Exercise: which of 9 crystals that contain antimony has a shear modulus of 24 GPa, within 1 GPa? The shear modulus is calculated with PET-OMat-S in UPET, one candidate at a time.

Start from volume per atom, known for each candidate from earlier calculations.

| candidate | structure | volume per atom (Å³) |
|---|---|---|
| Al2Ga2SbAs3 | Cm | 25.13 |
| Al6Sb5P | Pm | 28.46 |
| Al4Bi2SbP | Pmm2 | 29.04 |
| Rb3SbSe4 | I-42m | 48.74 |
| TaNbSb2 | Cm | 21.55 |
| GaAlSb2 | Pmn2_1 | 30.14 |
| Ga2InSbAs2 | Cm | 27.68 |
| AlGa2In2Sb5 | R3m | 32.68 |
| Sr2SbCl | P3m1 | 40.62 |

Guide: in earlier results for crystals that contain antimony, the shear modulus is mostly lower where the volume per atom is larger.

Calculating Sr2SbCl first yields a shear modulus of 7 GPa. Too low, so the next pick has a smaller volume per atom: AlGa2In2Sb5, 32.68 Å³, giving 22 GPa. A straight line through the last two results puts the target at a volume per atom of about 31.62 Å³. Of the crystals left, GaAlSb2 comes nearest (30.14 Å³), and it gives 28 GPa. The results so far and the rule guiding the search place the volume per atom of the wanted crystal between 30.14 Å³ and 32.68 Å³. No untried candidate lies in this range, so the search ends without a match. The closest result was that of AlGa2In2Sb5, at 22 GPa.